## Selection of crystals that contain zirconium by mean nearest-neighbour distance

Which of 10 crystals that contain zirconium has a mean nearest-neighbour distance of 2.237 Å, within a tolerance of 0.040 Å? To answer this, the mean nearest-neighbour distance is computed for each candidate in turn with SevenNet-l3i5 in SevenNet 0.13.0. The table below gives the mean atomic mass, known in advance, for every candidate.

| candidate | structure | mean atomic mass (u) |
|---|---|---|
| ZrNi2Si2 | I4/mmm | 53 |
| ZrHf3Si8 | Amm2 | 71 |
| ZrSiO4 | P2_1 | 31 |
| Sr2ZrO4 | Pbam | 47 |
| ZrHfTi2O8 | Pmm2 | 41 |
| Zr3NbO8 | Amm2 | 41 |
| ZrHf3Se8 | I-42m | 105 |
| ZrHfSiGeO8 | P2 | 42 |
| BaZr2PbO6 | Pmm2 | 62 |
| ZrZn2 | cubic Laves | 74 |

The choice of candidates rests on earlier findings for crystals that contain zirconium, according to which their mean atomic masses and mean nearest-neighbour distances mostly increase together. The initial candidate, ZrNi2Si2, gives a value of 2.400 Å. The value lies above the target. The next candidate is therefore ZrHfTi2O8, with a lower mean atomic mass of 41 u, and its calculation yields 2.098 Å. Joining the last two results by a straight line indicates a mean atomic mass of roughly 47 u for the target. The nearest remaining candidate is Sr2ZrO4 (47 u), which gives 2.248 Å. Accordingly, this is the crystal sought, and no further candidates need to be examined.